Target: a density of 9.63 g/cm³ within 0.01 g/cm³ for YRh3C (Pm-3m). Variable: strain along [111] under uniaxial stress. Calculations: PET-OMAD-S, UPET 0.3.1. The admissible settings are -1.5, 0, +1.5 and +3 %, and no others.

At 0 %, the first run gives 9.73 g/cm³. The value so far is too high. Since stretching a crystal usually lowers its density, the next setting is +3 %, on the side this indicates. It gives 9.63 g/cm³. This is within the tolerance, and the search ends.